The minimum direct gap of Ba2SnO4 (I4/mmm) is to reach 3.132 eV, within 0.002 eV, by a suitable choice of strain along [110] under uniaxial stress. Calculations with PBEsol in VASP find it. Only the settings -1, 0, +1 and +2 % can be used for runs.

A first run at 0 % yields 3.127 eV. The value is below the target, but one point gives no direction. A second run at +2 % gives 3.043 eV. Wrong direction. Going to -1 %, on the other side, gives 3.131 eV. This is within the tolerance, and the search stops here, after three runs.